**Finding a crystal with a given effective hole mass among crystals of space group P3m1**

We look for a crystal with an effective hole mass of 0.41 mₑ, allowing 0.02 mₑ. There are 13 candidates, all crystals of space group P3m1. The calculations use LDA in SIESTA, one candidate at a time.

The table below gives the band gap for each candidate. The values come from earlier calculations.

| candidate | band gap (eV) |
|---|---|
| Ga2InN3 | 0.64 |
| Al2Ga5InS8 | 1.06 |
| NaLi5Bi2 | 0.48 |
| Zn3TeS2 | 0.35 |
| MgZnHgS3 | 1.00 |
| AlGaInAs3 | 0.31 |
| AlSiPS | 0.63 |
| Zn4TeSe2S | 0.39 |
| Be2AsI | 1.30 |
| GaIn3Se2S2 | 0.35 |
| MgZn2CdS4 | 1.80 |
| Al2InB3N6 | 0.84 |
| MgZn2CdSe4 | 1.06 |

The rule for crystals of space group P3m1 is simple. A larger band gap mostly comes with a larger effective hole mass. So band gap guides the search.

The calculation for Zn3TeS2 comes first. It gives an effective hole mass of 0.23 mₑ. Below the target. The next candidate, Ga2InN3, has a larger band gap of 0.64 eV. It gives 0.28 mₑ. From the last two results, a straight line points to a band gap near 1.39 eV. Be2AsI is nearest among the rest, at 1.30 eV. It gives 0.42 mₑ. This crystal matches the target. The search ends.